## Fermi velocity of CoNiSiSn (P4mm) as a function of biaxial strain in the (001) plane

We asked at which biaxial strain in the (001) plane the Fermi velocity of CoNiSiSn (P4mm) reaches 3.42 ×10⁵ m/s, to within 0.01 ×10⁵ m/s, and answered this with AM05 calculations in VASP. Only the settings -1.5, -1, -0.5 and 0 % are accessible in these calculations.

A first run at 0 % gives 3.30 ×10⁵ m/s. Because the first run was made at an extreme setting and its value came out too low, the search can move in one direction only. With -1 %, the result is 3.39 ×10⁵ m/s. The linear estimate based on the last two runs is about -1.33 %. At -1.5 %, the nearest setting available, the result is 3.42 ×10⁵ m/s. The result falls within the tolerance, which completes the search after three runs.